# The thickness of a hydrogen-capped film with (111) faces at which C (diamond) reaches a given ionisation energy

The question here is what thickness of a hydrogen-capped film with (111) faces brings the ionisation energy of C (diamond) to 3.577 eV, within 0.010 eV. Runs with PBEsol in GPAW are used to find it. The settings covered by the runs are 6.2, 8.2, 10.3 and 12.3 Å. No other settings can be checked with this data.

A first run is made at 12.3 Å. It gives 3.513 eV. The first run used a setting at one end of the available range, and its value came out too low. Only settings on one side of it remain, so the next run uses 8.2 Å. It gives 3.660 eV. With the target somewhere between the results at 8.2 Å and 12.3 Å, the next setting is 10.3 Å, and the result is 3.572 eV. This is within the tolerance, and the search ends after three runs.